Searching crystals of space group R-3m for a target maximum atomic spin moment

We look for a maximum atomic spin moment of 6.63 μB, within 0.20 μB, among 10 crystals of space group R-3m. One crystal is calculated at a time. The method is PBE, and the program is VASP.

Earlier calculations give the mean nearest-neighbour distance for every candidate. They are listed here.

\begin{tabular}{lr}
\hline
candidate & mean nearest-neighbour distance (Å) \\
\hline
Al2Cu3Ru3 & 2.574 \\
CoAg & 2.715 \\
Li4Co3RuO8 & 1.998 \\
Zr2FeCo3 & 2.555 \\
Fe5Ni & 2.370 \\
Li3VNi3O8 & 1.960 \\
NaDyS2 & 2.801 \\
Zn2Co3Ni3C2 & 2.027 \\
Eu2SeS & 2.963 \\
CoAg3 & 2.764 \\
\hline
\end{tabular}

For crystals of space group R-3m, earlier data link mean nearest-neighbour distance and maximum atomic spin moment. A larger mean nearest-neighbour distance mostly comes with a larger maximum atomic spin moment. The search follows this link.

The first candidate is Fe5Ni. Its maximum atomic spin moment comes out as 2.82 μB.

The last result is too low. A larger mean nearest-neighbour distance should help, so NaDyS2 (2.801 Å) is calculated. It gives 4.75 μB.

The result is below the target. The next candidate should have a larger mean nearest-neighbour distance. That is Eu2SeS, at 2.963 Å, which gives 6.58 μB.

This crystal reaches 6.63 μB within the tolerance. The search stops here.